### Finding a match for a given surface energy in films with (11-20) faces

Which of these 12 films with (11-20) faces has a surface energy of 2.390 J/m², within 0.090 J/m²? We calculate the surface energy one candidate at a time, using r2SCAN in the unnamed plane-wave code. The candidates and their mean nearest-neighbour distance, as found in earlier calculations, are as follows.

| candidate | crystal structure | film | mean nearest-neighbour distance (Å) |
|---|---|---|---|
| PbTe(11-20) | NiAs type | 11.2 Å | 3.161 |
| SiSn2Pb(11-20) | R3m | 6.7 Å | 2.718 |
| TiTaCN(11-20) | R3m | 4.6 Å | 2.088 |
| Ga2CO(11-20) | R3m | 8.2 Å | 1.900 |
| MgHfIn2O6(11-20) | P-3m1 | 5.2 Å | 2.048 |
| SiC2(11-20) | P3m1 | 7.3 Å | 1.663 |
| In2CS(11-20) | R3m | 9.6 Å | 2.250 |
| WMoN2(11-20) | P3m1 | 5.9 Å | 1.962 |
| HfWN2(11-20) | P-6m2 | 7.3 Å | 2.114 |
| GeSn3C2(11-20) | P3m1 | 7.6 Å | 2.226 |
| Al3Ag(11-20) | P-6m2 | 4.3 Å | 2.659 |
| ZnSnSbAs(11-20) | R3m | 4.3 Å | 2.524 |

Earlier results for films with (11-20) faces show that a larger mean nearest-neighbour distance mostly goes with a lower surface energy. This guides the choice.

The first run is on WMoN2(11-20). It gives 1.327 J/m². Too low. Next is a crystal with a smaller mean nearest-neighbour distance: SiC2(11-20), at 1.663 Å. It gives 2.435 J/m². This is the crystal that was looked for. The search ends after two runs.